Determination of the biaxial strain in the (001) plane that yields a prescribed density in PbSe (rock salt)

A sequence of runs with PET-MAD-S 1.6 in UPET is carried out to identify the biaxial strain in the (001) plane at which the density of PbSe (rock salt) equals 7.747 g/cm³ within 0.030 g/cm³. The settings considered here are restricted to -2, -1, 0, +1 and +2 %.

A first calculation at -2 % gives 8.316 g/cm³. It is known that stretching a crystal usually lowers its density. With the current value too high, the calculation was therefore repeated at 0 %, which yielded 8.034 g/cm³.

A straight line through the last two runs reaches the target at about +2.0 %. The nearest available setting, +2 %, gives 7.761 g/cm³. This lies within the tolerance, and the search was concluded after three runs.